## Biaxial strain in the (0001) plane needed for a target maximum zone-centre phonon frequency without LO shift of BP (wurtzite)

This search varies the biaxial strain in the (0001) plane for BP (wurtzite). The target maximum zone-centre phonon frequency without LO shift is 847 cm⁻¹, within 2 cm⁻¹. Each run is a calculation with SCAN in VASP. The choice of setting is limited to -1, -0.5, 0, +0.5 and +1 %.

Start at 0 %. The run gives 822 cm⁻¹.

The result lies below the target. A second run at -1 % is needed to find the direction. It gives 846 cm⁻¹.

The result is close enough to the target. No further run is needed.